**Locating a crystal with a chosen work function among films that contain silicon**

Among 12 films that contain silicon, we look for one with a work function of 3.21 eV, within 0.07 eV, calculating the work function with r2SCAN in the unnamed plane-wave code for one candidate at a time.

For reference, the table below lists the mean nearest-neighbour distance of each candidate, taken from earlier calculations.

| candidate | crystal structure | film | mean nearest-neighbour distance (Å) |
|---|---|---|---|
| BaSi2(11-20) | CdI2 type | 8.2 Å | 2.757 |
| W2SiC(11-20) | P-6m2 | 5.9 Å | 2.169 |
| LaNiSi(100) | I4_1md | 8.4 Å | 2.523 |
| ThCu2Si2(100) | I4/mmm | 6.1 Å | 2.502 |
| Na2CdSi(110) | F-43m | 9.9 Å | 2.803 |
| SiC2(11-20) | P3m1 | 7.3 Å | 1.663 |
| Pt2SiGe(100) | Pmma | 9.9 Å | 2.444 |
| CoNiSi3Ge(11-20) | – | 8 Å, Co at the surface | 2.321 |
| HfNi2Si2(100) | I4/mmm | 5.6 Å | 2.325 |
| Ti3MoSi2C6(100) | C2 | 4.8 Å | 1.864 |
| Y4Ni3Si(001) | – | 11 Å, Si at the surface | 2.599 |
| Nb3Si3SnAs2(100) | – | 10 Å, Sn at the surface | 2.590 |

In earlier results for films that contain silicon, candidates with a larger mean nearest-neighbour distance mostly had a smaller work function, so we let the mean nearest-neighbour distance steer the search.

1. The first candidate is Pt2SiGe(100), with a work function of 4.81 eV.
2. The value lies above the target, so we move to Na2CdSi(110), whose larger mean nearest-neighbour distance of 2.803 Å should help. It gives 2.65 eV.
3. A straight line through the last two results puts the target at a mean nearest-neighbour distance of about 2.710 Å. Of the candidates left, BaSi2(11-20) comes nearest, with 2.757 Å, and it gives 2.99 eV.
4. This is too low, so we turn to a crystal with a smaller mean nearest-neighbour distance: Y4Ni3Si(001), whose mean nearest-neighbour distance is 2.599 Å. It gives 3.23 eV.

This is close enough to 3.21 eV to satisfy the tolerance, and we take this crystal as the result.